# Mean nearest-neighbour distance of SiC (R3m) as a function of biaxial strain in the (11-20) plane

The aim is to set the biaxial strain in the (11-20) plane so that SiC (R3m) reaches a mean nearest-neighbour distance of 1.903 Å, to within 0.001 Å. Calculations with PBE+D3 in SIESTA are used for this. Runs are only possible at 0, +0.5, +1 and +1.5 %.

We start at 0 %. The result is 1.897 Å. The current value is too low. It is known that stretching a crystal usually moves its atoms apart. This points towards +1 %, which gives 1.904 Å. This meets the target of 1.903 Å. We stop here.